Screening films with (11-20) faces by ionisation energy

We search 11 films with (11-20) faces for an ionisation energy of 5.85 eV, with a tolerance of 0.05 eV, calculating one candidate at a time with PBE+D3(BJ) in VASP 6.6.1. The crystal structures had been relaxed with LDA before these calculations were carried out. From previous calculations we already know the band gap of each candidate. These values are collected in the following table.

```json
[
  {"candidate": "TlBiTeSe(11-20)", "crystal structure": "R3m", "film": "8.7 Å", "band gap (eV)": 0.801},
  {"candidate": "GaBSbAs(11-20)", "crystal structure": "R3m", "film": "7.6 Å", "band gap (eV)": 0.537},
  {"candidate": "In2SbAs(11-20)", "crystal structure": "R3m", "film": "8.8 Å", "band gap (eV)": 0.818},
  {"candidate": "GaAlP2(11-20)", "crystal structure": "P3m1", "film": "3.8 Å", "band gap (eV)": 2.071},
  {"candidate": "GaAuTe2(11-20)", "crystal structure": "P3m1", "film": "8.8 Å", "band gap (eV)": 0.825},
  {"candidate": "SiGe2C(11-20)", "crystal structure": "R3m", "film": "3.5 Å", "band gap (eV)": 0.712},
  {"candidate": "SiGeSn2(11-20)", "crystal structure": "R3m", "film": "8.4 Å, H-capped", "band gap (eV)": 0.802},
  {"candidate": "Al4C3(11-20)", "crystal structure": "R-3m", "film": "8.3 Å", "band gap (eV)": 0.965},
  {"candidate": "Mg2ZnCdO4(11-20)", "crystal structure": "P3m1", "film": "8.2 Å", "band gap (eV)": 1.681},
  {"candidate": "InBP2(11-20)", "crystal structure": "R3m", "film": "7.2 Å", "band gap (eV)": 0.567},
  {"candidate": "MgSiO3(11-20)", "crystal structure": "R-3", "film": "9.4 Å", "band gap (eV)": 3.806}
]
```

Previous work on films with (11-20) faces shows that a larger band gap mostly comes with a higher ionisation energy, which gives us a sensible order in which to try the candidates. First, SiGe2C(11-20) is calculated, giving an ionisation energy of 4.84 eV. This is too low, so the next candidate should have a larger band gap: Mg2ZnCdO4(11-20), with 1.681 eV. It gives 5.52 eV. From a straight line through the two most recent results, we need a band gap of about 2.151 eV. GaAlP2(11-20), with 2.071 eV, is the closest of the remaining candidates and gives 5.86 eV. As this falls within the tolerance, the search ends with this crystal, after three runs in total.